Among 11 crystals of space group Cc, which one has a band gap of 3.4 eV? The tolerance is 0.1 eV. Candidates are calculated one after another with r2SCAN+rVV10 in VASP 6.6.1. Structural relaxation was done separately, using PBE.

Below, the candidates are listed with their known mean atomic mass.

```
candidate,mean atomic mass (u)
YMg2PO6,26.4
InHgAsS3,81.1
AlGaO3,28.9
SnSiO4,35.1
ScAl2N3,23.5
AlGaS3,38.6
YMg2VO6,28.4
AlInO3,38.0
Mg2ScVO6,24.1
AgHgAsS3,79.9
AlGaSe3,66.7
```

Earlier results indicate a rule for crystals of space group Cc. Those with a higher mean atomic mass mostly show a smaller band gap. The search relies on this rule.

We start with YMg2VO6. The calculation gives 2.4 eV. The value is below the target. The next candidate needs a lower mean atomic mass. ScAl2N3 has 23.5 u and gives 3.4 eV. This matches the target of 3.4 eV within the tolerance. It is the crystal that was sought.